In this section I look for the biaxial strain in the (001) plane that brings the strain normal to the plane of TiN (rock salt) to -0.41 %, within 0.09 %, with calculations done in SIESTA 5.4.2 at the RPBE level. Only the settings -2, -1, +1 and +2 % were available for the runs.

At -2 %, the first calculation gives 0.94 %.

Physics gives a clear hint here: a crystal that is stretched in a plane usually gets thinner across it. With the value too high, the next setting to try was +1 %, and it produced -0.43 %.

This value is sufficiently close to the target, and so no further runs were needed.

By interpolating between the runs, exactly -0.41 % would correspond to a setting of about +0.96 %.